At which pressure does the density of states near the Fermi level of KOs2S6 (Fd-3m) come to 0.78 states/eV per atom, within 0.01 states/eV per atom? This is determined below with r2SCAN in VASP. The settings considered here are restricted to 0, 2, 4 and 8 GPa.

The first run, at 8 GPa, yields 0.69 states/eV per atom. The first calculation used the setting at one end of the range and gave a value below the target. The search was accordingly restricted to the remaining side, where 4 GPa yielded 0.74 states/eV per atom.

A straight line through the last two runs reaches the target at about 0.8 GPa. The nearest available setting, 0 GPa, gives 0.83 states/eV per atom. From a straight line through the two most recent results, the target is expected at about 2.2 GPa. The run is made at 2 GPa, the nearest available setting, and gives 0.78 states/eV per atom. This lies within the tolerance, and the search was concluded after four runs.